From a set of 9 crystals of space group P2/m that contain iodine, a crystal with a lattice parameter a of 6.6314 Å, within 0.0100 Å, is to be found by successive MACE-MPA-0+D3(BJ) calculations with MACE.

The candidates are listed below together with their known mean atomic masses.

```
candidate  mean atomic mass (u)
LiInI2Br2                    89
GaCuI4                      107
InCuI2Br2                    99
CdPbI4                      138
MgZnI4                      100
CuSbI4                      115
InAgI4                      122
InAgI2Br2                   106
MnPbI2Cl2                    98
```

Earlier results for crystals of space group P2/m that contain iodine show that a higher mean atomic mass mostly goes with a larger lattice parameter a, and this trend is used to guide the choice of candidates.

CdPbI4 is calculated first and gives 6.8007 Å. A lower mean atomic mass is sought next because the value is too high, and InAgI4, with a mean atomic mass of 122 u, gives 6.6264 Å. The target of 6.6314 Å is thus met by this crystal, and no further candidates were examined.